A crystal with the wanted density among crystals of space group Cm that contain phosphorus

Target: a density of 3.8 g/cm³, within 0.1 g/cm³, for one of 9 crystals of space group Cm that contain phosphorus. Calculations are done one at a time with PW91 in SIESTA 5.4.2.

Known mean atomic masses of the candidates:

| candidate | mean atomic mass (u) |
|---|---|
| BaMoAsPO8 | 38.9 |
| Al4As3P | 45.5 |
| Al4Ga2As5P | 54.4 |
| Al2In2AsP3 | 56.4 |
| Al4In2As5P | 61.9 |
| In4As3P | 89.4 |
| Ga4As3P | 66.8 |
| Al2GaInAsP3 | 50.8 |
| Al2Ga2AsP3 | 45.2 |

Among crystals of space group Cm that contain phosphorus, a higher mean atomic mass mostly goes with a higher density, according to earlier results. The choice follows this.

For Al4As3P, taken first, the density is 3.3 g/cm³.

To bring the value up, Al2In2AsP3 is chosen (mean atomic mass 56.4 u, higher). Result: 3.8 g/cm³.

Close enough to 3.8 g/cm³, so this crystal is the answer. Stopped after two runs.